**Selecting among crystals of space group P4/mmm that contain oxygen by density of states near the Fermi level**

This part of the data set looks for a crystal among 14 crystals of space group P4/mmm that contain oxygen whose density of states near the Fermi level is 0.527 states/eV per atom, to within 0.020 states/eV per atom. Candidates are calculated one after the other with PBEsol in GPAW. For each candidate, the volume per atom is already available from earlier calculations and is collected in the table that follows.

<table>
<tr><th>candidate</th><th>volume per atom (Å³)</th></tr>
<tr><td>TiCdTeO2</td><td>17.2</td></tr>
<tr><td>SrFeO2</td><td>12.9</td></tr>
<tr><td>BaAl2PbO6</td><td>11.2</td></tr>
<tr><td>TiCdSO2</td><td>14.5</td></tr>
<tr><td>Ba2RuPbO6</td><td>14.5</td></tr>
<tr><td>Pb2BiAsO6</td><td>14.2</td></tr>
<tr><td>Ba2TiRuO6</td><td>12.5</td></tr>
<tr><td>Ca2FeCuO4</td><td>11.6</td></tr>
<tr><td>Cd2Hg2SO3</td><td>15.4</td></tr>
<tr><td>LuTi2BiO6</td><td>11.8</td></tr>
<tr><td>TaFePb2O6</td><td>12.5</td></tr>
<tr><td>Ba2CoHgO4</td><td>17.4</td></tr>
<tr><td>Ba2NbBiO6</td><td>15.6</td></tr>
<tr><td>MgTiIn2O6</td><td>11.4</td></tr>
</table>

Among crystals of space group P4/mmm that contain oxygen, earlier results indicate that a larger volume per atom mostly goes with a lower density of states near the Fermi level, so the search was steered by the volume per atom of each candidate.

For TaFePb2O6, the first crystal tried, the result is 0.304 states/eV per atom. Since the value lies below the target, the search moves to a smaller volume per atom and takes BaAl2PbO6 (11.2 Å³), which yields 0.528 states/eV per atom. This crystal is the one that was looked for, and the search stopped here.